The question is at which share of Hf replaced by Zr the density of Hf3TiO8 (Immm) reaches 5.79 g/cm³, within 0.20 g/cm³. Calculations with PBEsol in VASP answer it. Runs are possible only at the following settings: 0, 33.3, 66.7 and 100 %.

The first setting is 66.7 %. It yields 6.17 g/cm³. This value is too high. One run does not show which way to go. A second run is therefore made at 0 %. It gives 8.31 g/cm³. The target lies the other way. The run at 100 % gives 5.13 g/cm³. The settings 66.7 % and 100 % are neighbours in the range. The target of 5.79 g/cm³ lies between their results. Neither result is within the tolerance. The closer one is 66.7 %, with 6.17 g/cm³. A straight line between the two results reaches the target at about 79 %.